Among 11 films that contain oxygen, one with an electron affinity of 3.449 eV, within 0.200 eV, was sought by calculating candidates in sequence with SIESTA and RPBE. All structures had first been relaxed using PBEsol.

Earlier calculations provide the following values of the band gap for the candidates.

\begin{tabular}{lrrr}
\hline
candidate & crystal structure & film & band gap (eV) \\
\hline
MgZn3O4(010) & Cm & 6.5 Å & 2.128 \\
LiAlO2(001) & P4\_12\_12 & 4.7 Å & 3.628 \\
Mg5ZnO6(100) & C2/m & 19.0 Å & 3.551 \\
Sr2MgB2O6(100) & C2/m & 3.9 Å & 3.067 \\
ZrHfO4(110) & I4\_1/a & 3.6 Å & 3.732 \\
AlGaO3(11-20) & R3c & 4.9 Å & 2.130 \\
NaScO2(11-20) & R-3m & 9.4 Å & 3.396 \\
Ti3Zn2O8(0001) & R-3m & 4.7 Å & 2.692 \\
YCrO3(100) & Pnma & 11.1 Å & 0.582 \\
GeSnO4(001) & P2\_1/c & 4.9 Å & 1.095 \\
MgScGaO4(11-20) & R3m & 6.6 Å & 3.448 \\
\hline
\end{tabular}

Earlier results show a tendency among films that contain oxygen: a larger band gap mostly goes with a smaller electron affinity. This served as a guide for the choice. I began with MgScGaO4(11-20), which gave 2.169 eV. This is too low, so I turned to a crystal with a smaller band gap: Ti3Zn2O8(0001), whose band gap is 2.692 eV. It gave 3.555 eV. That places the crystal within the tolerance, and the search among the candidates ended there.